## A target formation energy among crystals that contain vanadium

Question: which of 12 crystals that contain vanadium has a formation energy of −0.4119 eV/atom, within 0.0400 eV/atom? The formation energy is calculated with MACE-MPA-0 in MACE 0.3.16, one candidate at a time.

The mean nearest-neighbour distance of each candidate is known from earlier calculations and listed below.

| candidate | structure | mean nearest-neighbour distance (Å) |
|---|---|---|
| ZrVSiC | R3m | 2.2594 |
| ZrVS4 | Pc | 2.4469 |
| Ti4VCN4 | R3m | 2.0973 |
| TiVC2 | P4/mmm | 2.1160 |
| V6CoCu | P-6m2 | 2.5781 |
| VCoSi | Pnma | 2.3390 |
| VCo3 | Cu3Au type | 2.4961 |
| V3CoNi3Si | Pm | 2.4354 |
| NbVSe4 | Cmmm | 2.5115 |
| TaVN | Cm | 2.0357 |
| Zr2V3C2N3 | I4mm | 2.0583 |
| Zr2VCN2 | I4mm | 2.1574 |

The choice uses a trend from earlier results for crystals that contain vanadium: where the mean nearest-neighbour distance is larger, the formation energy is mostly higher.

1. The first candidate is Zr2VCN2. Its formation energy comes out as −1.1719 eV/atom.
2. To raise the result, the next crystal has a larger mean nearest-neighbour distance: VCo3, 2.4961 Å, giving −0.1675 eV/atom.
3. Linear estimate from the last two results: mean nearest-neighbour distance about 2.4137 Å. The nearest remaining candidate, V3CoNi3Si at 2.4354 Å, gives −0.2574 eV/atom.
4. The last two results give a linear estimate of about 2.3311 Å for the mean nearest-neighbour distance. Among the rest, VCoSi (2.3390 Å) is nearest. It gives −0.5912 eV/atom.

All four runs are done, and none gives the wanted crystal. By the search rule and the results, its mean nearest-neighbour distance should be between 2.3390 Å and 2.4354 Å, but no untried candidate falls there. The closest result was −0.2574 eV/atom, for V3CoNi3Si.